The question is at which pressure the band gap of HfO2 (fluorite) reaches 3.70 eV, within 0.01 eV. We answer it with LDA calculations in the unnamed code. The settings we can actually compute are -2, 0, 0.9, 2.1, 4.5, 9, 15, 22.5 and 30 GPa, and no others.

Starting from 0 GPa, we obtain 3.66 eV. That is too low. One run does not tell us which way to go, so we try 9 GPa next and get 3.73 eV. A linear estimate through the last two runs points to about 5.14 GPa. We run the nearest setting, 4.5 GPa, and obtain 3.70 eV. That lands within the tolerance around the target 3.70 eV, and we stop.